Among 10 crystals that contain indium, we search for a lattice thermal conductivity at 300 K of 34.3 W/(m K), with a tolerance of 1.0 W/(m K). The lattice thermal conductivity at 300 K is calculated for one candidate after another, with PBEsol in the unnamed plane-wave code.

For each candidate, the mean atomic mass is known in advance. The values are listed here.

```json
[
  {"candidate": "RbInTe2", "structure": "I4/mcm", "mean atomic mass (u)": 114},
  {"candidate": "AlIn2P3", "structure": "P3m1", "mean atomic mass (u)": 58},
  {"candidate": "Ga2In5P7", "structure": "R3m", "mean atomic mass (u)": 66},
  {"candidate": "AlIn2As3", "structure": "P3m1", "mean atomic mass (u)": 80},
  {"candidate": "GaIn3N4", "structure": "P6_3mc", "mean atomic mass (u)": 59},
  {"candidate": "AlGaIn2Sb4", "structure": "R3m", "mean atomic mass (u)": 102},
  {"candidate": "AlIn2Sb3", "structure": "P3m1", "mean atomic mass (u)": 104},
  {"candidate": "AlGa2InP4", "structure": "P3m1", "mean atomic mass (u)": 51},
  {"candidate": "Ga2In5Sb7", "structure": "R3m", "mean atomic mass (u)": 112},
  {"candidate": "In2CuAsTe2", "structure": "I-4m2", "mean atomic mass (u)": 104}
]
```

For crystals that contain indium, earlier results show that the mean atomic mass and the lattice thermal conductivity at 300 K mostly move in opposite ways. So a higher mean atomic mass points to a lower lattice thermal conductivity at 300 K. I chose candidates with this in mind.

The first candidate is Ga2In5Sb7. Its lattice thermal conductivity at 300 K comes out as 8.1 W/(m K).

That value is too low. We move to a lower mean atomic mass and take AlIn2As3, whose mean atomic mass is 80 u. The result is 16.3 W/(m K).

Since the result is too low, we look for a lower mean atomic mass. AlIn2P3 has 58 u. Its result is 30.5 W/(m K).

A straight line through the last two results puts the target at a mean atomic mass of about 52 u. Of the crystals left, AlGa2InP4 comes closest, at 51 u. It gives 34.4 W/(m K).

This is within the tolerance of the target. So this is the crystal we were looking for.